The biaxial strain in the (100) plane at which Ti2Mo2CN (Imm2) reaches a target density

The question here is which biaxial strain in the (100) plane sets the density of Ti2Mo2CN (Imm2) to 7.0 g/cm³, within 0.1 g/cm³, and we answer it with PBEsol calculations in VASP. The available settings are -4.5, -3, -1.5 and 0 %, and no others.

Our first run uses -1.5 % and returns 7.2 g/cm³. So far the result is too high, and stretching a crystal usually lowers its density. The search therefore continues with 0 % and obtains 7.0 g/cm³. At 0 % we reach 7.0 g/cm³, close enough to 7.0 g/cm³, so the search stops after two runs.